The question addressed by these PBE calculations in VASP is at which biaxial strain in the (001) plane the volume per atom of La2YAl3O9 (Cmmm) equals 10.941 Å³, within a tolerance of 0.030 Å³. Runs can be performed at 0, +1.2, +2.4 and +3.6 %, and at no settings in between.

Starting from 0 %, the first result is 10.791 Å³. At this point the result is too low. It is known that stretching a crystal usually gives it more volume. This points the search toward +2.4 %, where the value is 11.129 Å³. A linear estimate from the last two results places the target near +1.1 %, so the next run is at +1.2 %, the closest available setting. It yields 10.958 Å³. This is within the tolerance of the target, so the search ends here.